**Finding the strain along [0001] under uniaxial stress at which Li7TaO6 (R3) reaches a target volume per atom**

Goal: find the strain along [0001] under uniaxial stress that gives Li7TaO6 (R3) a volume per atom of 8.88 Å³, to within 0.01 Å³. Method: LDA in Quantum ESPRESSO. Runs are possible only at 0, +1.5, +3 and +4.5 %.

We start at 0 %. The result is 8.77 Å³. So far the value is too low. Physics helps here: stretching a crystal usually gives it more volume. The next run therefore uses +3 % and gives 8.88 Å³. Close enough. The search stops after two runs.